The question is at which thickness of a film with (110) faces the electron affinity of MgTe (rock salt) reaches 3.589 eV, within 0.040 eV. I answer it with PBEsol calculations in GPAW 26.7.0. I did not relax the structures in this step. They had been relaxed with r2SCAN beforehand. For this check, calculations are possible at 4.2, 8.4, 12.5 and 16.7 Å only, and I cannot add intermediate settings.

Starting point: 8.4 Å, with a result of 4.081 eV. That is too high, and one run does not tell me which direction to go, so I tried 4.2 Å next. It gives 3.588 eV. The run at 4.2 Å gives 3.588 eV and meets the target. In total I needed two runs.